We want to find the pressure at which Ga2SbAs (R3m) has a lattice parameter a of 4.167 Å, to within 0.006 Å. The calculations use PBE in GPAW. Calculations can be done at 0, 1.5, 3, 4.5 and 6 GPa and at no other settings.

The first run, at 0 GPa, gives 4.240 Å.

The current value is too high. From physics, pressure usually shortens the lattice parameters, so the search moves on to 3 GPa. The result is 4.168 Å.

This is within the tolerance, and no further runs are needed.